Using r2SCAN in VASP, we look for the pressure at which the minimum direct gap of CaClF (P4/nmm) equals 6.27 eV to within 0.01 eV. We can run the calculation at 0, 2, 4 and 6 GPa, and at no other setting.

The first run, at 4 GPa, gives 6.23 eV. The value is below the target. With only one point we cannot tell the direction, so we try 2 GPa next and get 6.27 eV. The result lies within the tolerance, which completes the search after two runs.